Bi4TeSe3 (R-3m): density against biaxial strain in the (0001) plane

Which biaxial strain in the (0001) plane gives Bi4TeSe3 (R-3m) a density of 8.873 g/cm³, to within 0.007 g/cm³? Calculations with LDA in CP2K are used to find out. Consider only -1, 0, +1 and +2 %, since runs at any other setting are not possible here.

Start with 0 %. The result is 8.894 g/cm³.

With the value too high, the next setting is chosen on the side indicated by the fact that stretching a crystal usually lowers its density. This is +1 %, and the result is 8.859 g/cm³. The settings 0 % and +1 % are neighbours, and the target 8.873 g/cm³ lies between their results, but neither result is within the tolerance. The closer of the two is +1 %, with 8.859 g/cm³. Linear interpolation between the two results reaches the target at about +0.6 %.